The question was at which biaxial strain in the (001) plane the density of Mn2Cd4Te3Se3 (Pm) comes to 5.305 g/cm³, within 0.010 g/cm³. We answered it with PBE calculations in GPAW. Only the settings -3.6, -2.4, -1.2 and 0 % can be computed.

The starting point was 0 %, which gave 5.231 g/cm³.

So far the result is too low. It is known that stretching a crystal usually lowers its density. The search therefore moves to -1.2 %. There the value is 5.304 g/cm³.

This lies within the tolerance of the target value. No further runs are needed.